**Tuning the minimum direct gap of GeBi2Sb2Te7 (P3m1) by biaxial strain in the (0001) plane**

This section determines the biaxial strain in the (0001) plane for which GeBi2Sb2Te7 (P3m1) has a minimum direct gap of 0.29 eV, with a tolerance of 0.01 eV. The calculations were done with VASP at the rev-vdW-DF2 level. Calculations are available only at the following settings: -2.4, -1.6, -0.8 and 0 %.

Run 1 at 0 % gives 0.25 eV.

Run 1 was made at an extreme setting. Its result falls short of the target, which leaves the settings on one side as the only candidates. −0.8 % follows and yields 0.28 eV. This meets the target of 0.29 eV within the tolerance, and the search stops here.